Calculations with LDA in VASP 6.6.1 are used to determine the biaxial strain in the (0001) plane at which the minimum direct gap of ZnS (P6_3mc) equals 2.170 eV, within 0.005 eV. Calculations are available only at the following settings: 0, +0.5, +1 and +1.5 %.

Starting at +0.5 %, the calculation returns 2.157 eV. The result falls short of the target. To establish the direction, a second run is made at 0 %. It gives 2.169 eV. The deviation from the target is within the tolerance. The search therefore ends.